This part looks for a crystal among 11 crystals of space group Fm-3m whose density is 2.34 g/cm³, with a tolerance of 0.50 g/cm³. Candidates are calculated one after the other with PBE, using VASP.

Each candidate's mean atomic mass is known in advance and appears in the table below.

| candidate | mean atomic mass (u) |
|---|---|
| GaSb3 | 109 |
| Al | 27 |
| TiNbAs6 | 74 |
| Ni3Sn | 74 |
| Al3Pd | 47 |
| AlIn7 | 104 |
| WMo3 | 118 |
| Li | 7 |
| CuW3 | 154 |
| ScW3 | 149 |
| Na6Hf | 45 |

Previous results for crystals of space group Fm-3m indicate that the density is mostly higher where the mean atomic mass is higher. This relation guided the search.

TiNbAs6 is calculated first, with a result of 4.06 g/cm³. The result lies above the target, so Na6Hf is tried next, as its mean atomic mass is lower (45 u). It gives 2.10 g/cm³. Since this lies within the tolerance, this crystal is the one being searched for.